In this example, the biaxial strain in the (001) plane is sought at which the volume per atom of Ta4Ru2N3 (C2/m) reaches 12.670 Å³, within 0.010 Å³. The question is answered by calculations with r2SCAN in VASP. For this question, the settings at which runs can be carried out are -0.75, 0, +0.75 and +1.5 %, and no others.

To begin with, a calculation is made at 0 %. It gives 12.760 Å³. The result obtained so far is too high. This can be corrected by using the fact that stretching a crystal usually gives it more volume. On that basis −0.75 % is chosen, giving 12.671 Å³. The result is close enough to the target, 12.670 Å³, and no further runs are needed. In total, two runs were made.